Searching crystals that contain cadmium for a given band gap

Calculations with r2SCAN, run in VASP 6.6.1, are made one candidate at a time to find which of 12 crystals that contain cadmium reaches a band gap of 1.314 eV, within 0.090 eV. Structural relaxation was done beforehand, with PBEsol.

For every candidate, the mean atomic mass is known in advance and given below.

| candidate | structure | mean atomic mass (u) |
|---|---|---|
| Be3Cd3SeS5 | P3m1 | 50.29 |
| Cs2HfCdBr6 | P-3m1 | 103.61 |
| Cd3SeS2 | P31m | 80.05 |
| Zn5Cd3S8 | P3m1 | 57.54 |
| MgZn2CdSi2O8 | C2 | 32.26 |
| TiCdBi2 | R-3m | 144.56 |
| MgGa4CdO8 | R3m | 38.83 |
| Zn3CdS4 | P3m1 | 54.60 |
| Zn3CdS4 | Pm | 54.60 |
| Cd2Hg2SeS3 | P3m1 | 100.14 |
| SrCd4S5 | R-3m | 69.76 |
| CdGeP2 | I-42d | 61.75 |

The choice here is guided by earlier results for crystals that contain cadmium: a higher mean atomic mass mostly comes with a smaller band gap.

We start with Cd2Hg2SeS3, which gives 0.188 eV.

Too low. A lower mean atomic mass should help, so CdGeP2 (61.75 u) comes next and yields 1.295 eV.

That matches the target of 1.314 eV, so this is the crystal that was sought.